The share of Se replaced by Te at which Cd2SeS (P3m1) attains a band gap of 1.490 eV, within 0.030 eV, is sought through calculations with HSE06@PBE in GPAW. Structural relaxation preceded the calculations and was done with PBE. The runs are restricted to 0, 25, 50 and 75 %.

Run one, at 50 %, gives 0.934 eV. This is too low, and the direction is not yet known, so a second run is made at 75 %, giving 0.849 eV. Since the value moved away from the target, 0 %, on the opposite side, is tried: 1.476 eV. As this lies within the tolerance, no further runs are needed. The search took three runs.